## Tuning the net spin moment per atom of Fe (bcc) through the share of Fe replaced by Ni

For Fe (bcc), the goal is a net spin moment per atom of 1.413 μB within 0.100 μB, and WC calculations in SIESTA 5.4.2 are used to find the share of Fe replaced by Ni that achieves it. Runs were possible at 0, 25, 50, 75 and 100 % and at no other settings, which limits the question to these points.

We begin at 50 %, which yields 1.762 μB. Since the value is too high and one point gives no direction, we try 75 % next, which yields 1.109 μB. Neither 50 % nor 75 % meets the target within the tolerance, even though these neighbouring settings give results on either side of 1.413 μB. The smaller deviation belongs to 75 %, which gives 1.109 μB, while a straight line between the two results reaches the target near 63 %.